Finding the pressure at which CsHf2InO6 (P4/mmm) attains a chosen volume per atom

This section concerns the pressure needed for the volume per atom of CsHf2InO6 (P4/mmm) to reach 14.01 Å³, within a tolerance of 0.04 Å³. I ran PBE calculations in VASP at successive settings. Calculations can be carried out only at the following settings: 0, 3, 6 and 9 GPa.

I began at 0 GPa and obtained 14.27 Å³. It is known that pressure lowers the volume per atom. As my value so far was too high, I moved to 3 GPa, where the calculation gave 14.00 Å³. This is close enough to 14.01 Å³ to fall within the tolerance, so no further runs were needed.